Calculations with PBE in VASP 6.6.1 show at which share of O replaced by S the electronic permittivity of Li2O (antifluorite) comes to 3.771, within 0.040. The calculations can be done at 0, 25, 50, 75 and 100 % only.

The first run, at 50 %, gives 3.596. The result falls short of the target. We need a second point to find the direction. At 25 % we get 3.306. A linear estimate from the last two runs points to about 65 %. We run the closest setting, 75 %, and get 3.787. This is close enough to the target of 3.771. The search stops here.